PBEsol calculations in Quantum ESPRESSO are used to identify, among 12 crystals of space group I422, a crystal whose density equals 8.611 g/cm³ within 0.200 g/cm³. One candidate is calculated at a time.

The following table gives the mean atomic mass of each candidate, which is known in advance.

| candidate | mean atomic mass (u) |
|---|---|
| Al4CuRu | 45.4 |
| CsKH2F4 | 31.3 |
| BaSrO4 | 48.2 |
| Co4BC | 43.1 |
| InTlAg2I4 | 130.3 |
| NaAgAu2F8 | 56.4 |
| Ta4BC | 124.4 |
| CsKAg2F6 | 50.2 |
| In4CuAg | 105.1 |
| Al4CuRh | 45.7 |
| ScNbSn4 | 102.1 |
| Cd4AuRh | 124.9 |

In previous results for crystals of space group I422, the mean atomic mass and the density tend to rise together, so a higher mean atomic mass is taken to indicate a higher density when candidates are selected.

For Cd4AuRh, chosen as the starting candidate, the density is found to be 10.618 g/cm³. A lower mean atomic mass is sought next because the value is too high, and In4CuAg, with a mean atomic mass of 105.1 u, gives 8.556 g/cm³. With this value, the target of 8.611 g/cm³ is reached, and this crystal was taken as the answer after two runs.